The biaxial strain in the (001) plane is varied for Ta3W2C5 (Immm). The aim is an in-plane stress of 6.533 GPa, with a tolerance of 0.700 GPa. The unnamed code computes each run with PBE. We can run the calculation at -1, -0.5, +0.5 and +1 %, and at no other setting.

The first run is at -1 %. It gives -6.940 GPa.

The value so far is too low. We know that more stretching needs more tensile stress. The next setting is therefore +0.5 %. It gives 3.243 GPa.

The linear estimate from the last two runs is about +0.98 %. We run the nearest setting, +1 %. The result is 6.367 GPa.

This matches the target of 6.533 GPa within the tolerance. The search ends after three runs.